### On the share of As replaced by P required for a given lattice parameter a of InAs (zinc blende)

The question is at which share of As replaced by P the lattice parameter a of InAs (zinc blende) reaches 5.872 Å, within 0.010 Å. I approached it with LDA calculations in CP2K. Runs are possible at 0, 25, 50, 75 and 100 % and at no other settings.

At 100 %, the calculation gives 5.840 Å.

Since the starting point was an extreme setting and the result was too low, the search can only move in one direction. The next candidate is 75 %, and it yields 5.890 Å. Between 75 % and 100 %, two adjacent settings, the result passes the target of 5.872 Å, but neither lies within the tolerance. The search therefore concludes without a match. The nearest result is that of 75 %, at 5.890 Å, and a straight line between the two results suggests the target would be reached at approximately 84 %.